## A search of crystals of space group C2/m that contain nitrogen by density of states near the Fermi level

I used PBE in the unnamed plane-wave code to find which of 11 crystals of space group C2/m that contain nitrogen reaches a density of states near the Fermi level of 0.346 states/eV per atom. The tolerance was 0.007 states/eV per atom, and each run covered one candidate. Earlier calculations give the mean nearest-neighbour distance of each candidate. Here they are:

\begin{tabular}{lr}
\hline
candidate & mean nearest-neighbour distance (Å) \\
\hline
Nb3Cr2N5 & 2.102 \\
Hf3TiN4 & 2.223 \\
TaNb4N5 & 2.172 \\
Ni3RuN & 1.907 \\
Hf2CN & 2.294 \\
Nb2CN & 2.207 \\
Nb4CrN5 & 2.134 \\
Nb3Mo2N5 & 2.138 \\
Nb4VN5 & 2.146 \\
Nb4AlN5 & 2.095 \\
HfNbN2 & 2.231 \\
\hline
\end{tabular}

For crystals of space group C2/m that contain nitrogen, earlier results link the two properties in opposite directions. Those with a larger mean nearest-neighbour distance mostly have a lower density of states near the Fermi level. I picked candidates on that basis. I started with Hf2CN, which gives 0.231 states/eV per atom. This falls short. Nb2CN has a smaller mean nearest-neighbour distance, 2.207 Å, so I tried it next. It gives 0.365 states/eV per atom. From the last two runs, a linear estimate gives a mean nearest-neighbour distance of roughly 2.219 Å. Hf3TiN4 has 2.223 Å, the nearest of those left. The result is 0.380 states/eV per atom. Hf3TiN4 took the result further from the target. That shows the mean nearest-neighbour distance is only a rough guide. To bring the value down, we go to a crystal with a larger mean nearest-neighbour distance: HfNbN2, at 2.231 Å. This gives 0.344 states/eV per atom. That matches the target of 0.346 states/eV per atom. The search ends with this crystal, after four runs.